## Finding the thickness of a film with (010) faces that gives FeNiPd (Imm2) the wanted density of states near the Fermi level

We searched for the thickness of a film with (010) faces that brings the density of states near the Fermi level of FeNiPd (Imm2) to 1.136 states/eV per atom within 0.020 states/eV per atom, calculating each setting with LDA in SIESTA 5.4.2. The available runs are restricted to 3.5, 5.3, 7 and 8.8 Å, and intermediate settings were not computed.

At 3.5 Å, the starting point, the result is 1.390 states/eV per atom. With the first run at an extreme setting giving too high a value, there was only one way to go, and 5.3 Å was run next, giving 1.205 states/eV per atom. The last step helped but did not go far enough, so 8.8 Å, further along, came next and gave 1.057 states/eV per atom. Since the results at 5.3 Å and 8.8 Å bracket the target, the next run was at 7 Å, in between. It gives 1.144 states/eV per atom. The result falls within the tolerance, so no further runs are needed. In total the search took four runs.